The volume per atom of SnF3 (Fm-3m) as a function of share of Sn replaced by Pb

I sought the share of Sn replaced by Pb at which the volume per atom of SnF3 (Fm-3m) comes to 22.365 Å³ with a tolerance of 0.100 Å³, running PBEsol calculations in GPAW at several settings. The available data are limited to the settings 0, 25, 75 and 100 %.

A first calculation at 75 % yields 21.875 Å³.
The result falls short of the target. To learn which way to proceed, I ran a second calculation at 25 %, with the result 21.197 Å³.
The direction was wrong. On the other side, at 100 %, I find 22.412 Å³.
This meets the target of 22.365 Å³ within the tolerance, which concludes the search.
If I interpolate between the runs, the value 22.365 Å³ itself corresponds to about 97.8 %.